We want to find the pressure at which Si3SnO8 (Fmm2) attains a change in volume per atom of -3.7 %, to within 0.1 %. This is done with a series of calculations using rigid-ion Morse in LAMMPS. The settings available for the runs are limited to 1, 2, 3 and 4 GPa.

A first calculation at 3 GPa returns -2.8 %. So far the value is above the target. To learn which way to go, we make a second run at 2 GPa, and it returns -1.9 %. A linear estimate from the last two runs places the target at roughly 4.0 GPa, so the next run is at the nearest available setting, 4 GPa. It gives -3.7 %. Since this is within the tolerance, no further runs are needed, and the search ends after three runs.